At which biaxial strain in the (001) plane does the product of resistivity and mean free path of ScAs (rock salt) reach 54.278 ×10⁻¹⁶ Ω m², within 0.800 ×10⁻¹⁶ Ω m²? Calculations with r2SCAN in the unnamed plane-wave code answer this. Runs are possible only at -2.4, -1.2, 0, +1.2 and +2.4 %.

At +1.2 %, the first calculation gives 56.665 ×10⁻¹⁶ Ω m². The result is too high, and one run cannot show the direction. So the next run is at +2.4 %, which gives 59.373 ×10⁻¹⁶ Ω m². By a straight line through the last two results, the target lies at about +0.1 %. The nearest setting available is 0 %. There the result is 52.578 ×10⁻¹⁶ Ω m². The target 54.278 ×10⁻¹⁶ Ω m² is bracketed by two neighbouring settings, 0 % and +1.2 %. Both results lie outside the tolerance. So no setting is found. The closest is 0 %, which gives 52.578 ×10⁻¹⁶ Ω m². Linear interpolation suggests about +0.5 %.

The runs, in the order in which they were made, are as follows.

```
strain (%),resistivity × mean free path (×10⁻¹⁶ Ω m²)
1.2,56.665
2.4,59.373
0,52.578
```